Screening crystals that contain selenium by Debye temperature

Among 10 crystals that contain selenium, we look for one with a Debye temperature of 249.9 K, within 6.0 K. We calculate candidates one by one with PBE in VASP.

The table lists the volume per atom of every candidate, taken from earlier calculations.

```
candidate    structure  volume per atom (Å³)
ZnCd3Te3Se         R3m                 32.87
MgHgTeSe          P3m1                 31.92
ZnCdSe2          I-42d                 26.50
ZnCd3Se3S          R3m                 27.19
Ba2SeS          P4/mmm                 35.07
Mg3SnSe4         Pm-3m                 22.94
Mg3ZnSe4         P-43m                 26.07
Pb5Te4Se          C2/m                 34.26
MgPb3Se4          R-3m                 27.72
Zn2Be2TeSe3       Pmm2                 21.71
```

The choice follows a trend seen in earlier results for crystals that contain selenium. Those with a larger volume per atom mostly have a lower Debye temperature. Our first choice, Pb5Te4Se, yields 178.8 K. The result falls short, so we pick MgPb3Se4, whose volume per atom is smaller at 27.72 Å³. We obtain 206.4 K. Since the value lies below the target, we move to a smaller volume per atom and take Mg3SnSe4, at 22.94 Å³. It yields 315.8 K. A linear estimate from the last two results points to a volume per atom of about 25.82 Å³. We take Mg3ZnSe4, at 26.07 Å³ the closest remaining candidate, and obtain 252.6 K. With this crystal the search is complete after four runs, since it is the one we are looking for.